The target is a mean nearest-neighbour distance of 1.513 Å for LaFe3B4O12 (R32), within 0.001 Å. To find the biaxial strain in the (0001) plane that gives it, runs with r2SCAN in VASP 6.6.1 were made. For this search, the permitted settings are -0.75, 0, +0.75 and +1.5 % and no others.

A first run at 0 % results in 1.516 Å.

Because stretching a crystal usually moves its atoms apart, a value that is too high calls for a move toward -0.75 %. The run there gives 1.513 Å.

With this, the search is complete after two runs.